## Which of the crystals of space group R3m that contain nitrogen has the maximum zone-centre phonon frequency without LO shift we are after

To find which of 13 crystals of space group R3m that contain nitrogen reaches a maximum zone-centre phonon frequency without LO shift of 472.79 cm⁻¹ (within 10.00 cm⁻¹), I calculated candidates one after the other using SevenNet-0 in SevenNet 0.13.0. From calculations done before, the mean nearest-neighbour distance of each candidate is as follows:

```
candidate   mean nearest-neighbour distance (Å)
GeSn2N4                                    2.04
GaAlN2                                     1.92
Zr2Hf2NbN5                                 2.25
ZrMoCN                                     2.20
HfTi2Nb2N5                                 2.17
ZnCuIN                                     2.30
ZrCrCN                                     2.13
SrEuNF                                     2.56
Hf3TiC3N                                   2.25
ScB4N5                                     1.58
SrCaNF                                     2.53
Hf2Ti2MoN5                                 2.18
Li2Zn2PN                                   2.21
```

Among crystals of space group R3m that contain nitrogen, a larger mean nearest-neighbour distance has mostly gone with a lower maximum zone-centre phonon frequency without LO shift in earlier results. That steered which candidate I picked next.

First up was SrEuNF, with a result of 369.56 cm⁻¹.

That is too low, so the next candidate needed a smaller mean nearest-neighbour distance: SrCaNF, with 2.53 Å. It gave 418.52 cm⁻¹.

To bring the value up, I chose ZnCuIN, with a smaller mean nearest-neighbour distance of 2.30 Å, and it gave 347.65 cm⁻¹.

With ZnCuIN, the value went the wrong way despite the rule of thumb. The mean nearest-neighbour distance evidently isn't the whole story. With the result too low, Hf2Ti2MoN5 came next because of its smaller mean nearest-neighbour distance (2.18 Å). It gave 539.41 cm⁻¹.

Going by a straight line through the last two results, a mean nearest-neighbour distance of about 2.22 Å should hit the target. That made Li2Zn2PN, with 2.21 Å, the next choice, and it gave 471.29 cm⁻¹.

That puts it within the tolerance, so I stopped the search with this crystal.